This search goes through 14 crystals that contain titanium to find a formation energy of -0.4869 eV/atom within 0.1000 eV/atom. The calculations use PBE in VASP, one candidate at a time. For each candidate, the mean nearest-neighbour distance has been calculated before. These values are summarised in the table that follows.

\begin{tabular}{lrr}
\hline
candidate & structure & mean nearest-neighbour distance (Å) \\
\hline
LaY2TiO6 & P3m1 & 2.24 \\
La2TiS2N2 & P-6m2 & 2.43 \\
Ti3TaSi4 & Fmmm & 2.61 \\
TiTaCu2 & Heusler & 2.68 \\
Zr2HfTiSe8 & P-42m & 2.60 \\
TiAlRuBiO6 & R3 & 1.97 \\
TiGe3O8 & C2/m & 1.91 \\
TiNb3N4 & Pm-3m & 2.19 \\
NaTi2BiO6 & P4mm & 1.96 \\
TiNbIr2O8 & Cmmm & 2.00 \\
LuTiSO6 & P312 & 1.85 \\
BaCaTi2O6 & Cmcm & 2.11 \\
Ba2TiSnO6 & P4mm & 2.16 \\
La2TiMnO6 & P4/mmm & 2.11 \\
\hline
\end{tabular}

We rely on a trend found in earlier results for crystals that contain titanium. A larger mean nearest-neighbour distance there mostly comes with a higher formation energy. This trend informs which candidate to try.

For LaY2TiO6, the first candidate, the formation energy is -3.1975 eV/atom.

The value lies below the target. The next choice is TiTaCu2, with a larger mean nearest-neighbour distance of 2.68 Å. It gives 0.0929 eV/atom.

From a straight line through the last two results, the target lies at a mean nearest-neighbour distance of about 2.60 Å. The next candidate is Zr2HfTiSe8, with 2.60 Å. Its result is -1.0038 eV/atom.

The last two results, joined by a straight line, point to a mean nearest-neighbour distance of about 2.64 Å. Ti3TaSi4 is nearest among those left (2.61 Å) and gives -0.4519 eV/atom.

This crystal is the one that was sought. Its value matches the target of -0.4869 eV/atom within the tolerance.